This search aims to identify, among 10 crystals of space group Pmn2_1 that contain antimony, one whose shear modulus equals 53 GPa within 1 GPa. The shear modulus of each candidate is computed individually with MACE-MPA-0 in MACE 0.3.16. The formation energy of each candidate is known from earlier calculations and is listed below.

| candidate | formation energy (eV/atom) |
|---|---|
| Al2SbAs | -0.301 |
| Mn2PtRuSb2 | -0.063 |
| GaPd2Sb | -0.521 |
| AlGaInSb3 | -0.143 |
| Ru2SbP | -0.333 |
| CuAgSb2Se4 | -0.210 |
| GaAlSb2 | -0.168 |
| InNi2Sb | -0.143 |
| GaInSb2 | -0.135 |
| Ga6BiSbAs4 | -0.228 |

For crystals of space group Pmn2_1 that contain antimony, the shear modulus is mostly lower where the formation energy is higher, according to earlier results. This relation informs the selection.

1. The first calculation concerns CuAgSb2Se4. Its shear modulus comes out at 12 GPa.
2. As the value is too low, a candidate with a lower formation energy is selected, namely Ru2SbP, with -0.333 eV/atom. Its result is 63 GPa.
3. Joining the last two results by a straight line places the target near a formation energy of -0.309 eV/atom. Among the candidates left, Al2SbAs (-0.301 eV/atom) is the closest, and its calculation yields 28 GPa.

This concludes the search without a suitable crystal. The computed values, read together with the search rule, indicate that the wanted formation energy lies between -0.333 eV/atom and -0.301 eV/atom. The list of untried candidates contains none in that range. The nearest result was 63 GPa, found for Ru2SbP.